This section finds the biaxial strain in the (001) plane at which the minimum direct gap of Si2GeN4 (P2_1/m) comes to 3.541 eV, within 0.010 eV, using calculations with PBEsol+D3(BJ) in GPAW. All structures used here had previously been relaxed with PBE. Calculations are available only at -1.6, -0.8, 0, +0.8 and +1.6 %.

Starting at 0 %, the result is 3.604 eV. Too high so far. A second run at -0.8 % is needed to see which way to go, and it gives 3.645 eV.

Drawing a straight line through the last two results puts the target near +1.23 %. The run is made at +1.6 %, the nearest available setting, and gives 3.478 eV. The last two runs, joined by a straight line, point to about +0.69 %. The nearest setting on offer is +0.8 %. It gives 3.548 eV. Since the value is now within the tolerance, no further runs are needed. The search took four runs in all.